This section determines, by calculation with PET-OMat-S in UPET, the biaxial strain in the (001) plane that gives FeCoN2 (P-4m2) a mean nearest-neighbour distance of 1.8301 Å to within 0.0005 Å. At settings other than 0, +0.8, +1.6 and +2.4 %, no runs could be done.

A first run is made at +2.4 %. It gives 1.8340 Å. It is known that stretching a crystal usually moves its atoms apart. With the current value too high, the search therefore moves to +0.8 %, where the result is 1.8271 Å. A linear estimate from the last two results places the target near +1.50 %. The run is made at +1.6 %, the closest available setting, and yields 1.8301 Å. The result therefore agrees with the target of 1.8301 Å within the tolerance, and no further run is needed.

The runs described above are listed below in the order in which they were carried out.

```
strain (%)	mean nearest-neighbour distance (Å)
2.4	1.8340
0.8	1.8271
1.6	1.8301
```